We searched for the pressure that brought the volume per atom of Mg3Cu2Cl2O4 (I4/mmm) to 12.12 Å³, within 0.10 Å³, using r2SCAN calculations performed with VASP. The grid of settings comprised 0, 3, 6 and 12 GPa only.

A first calculation was made at 6 GPa and gave 11.70 Å³. The result was too low. It is known that pressure lowers the volume per atom. The search therefore moved to 0 GPa, and this run gave 13.33 Å³. Since the results at 0 GPa and 6 GPa bracketed the target, 3 GPa was chosen next and gave 12.07 Å³. This agreed with the target of 12.12 Å³ within the tolerance, and no more runs were needed after three runs.